What we set out to find was the biaxial strain in the (001) plane that brought the mean nearest-neighbour distance of Si4Ge3Sn (Pm) to 2.411 Å within 0.002 Å, using PET-OMat-S calculations in UPET 0.3.1. Only the settings -2, -1, 0, +1 and +2 % are admissible for the calculations.

We opened with a run at -2 %. It returned 2.398 Å. At this point the value was too low. We knew that stretching a crystal usually moves its atoms apart, so we moved to 0 %, which gave 2.422 Å. A straight line through the last two runs reached the target at about -0.9 %. The nearest setting available was -1 %, and it gave 2.410 Å. With 2.410 Å at -1 %, the target was met. That took three runs in total.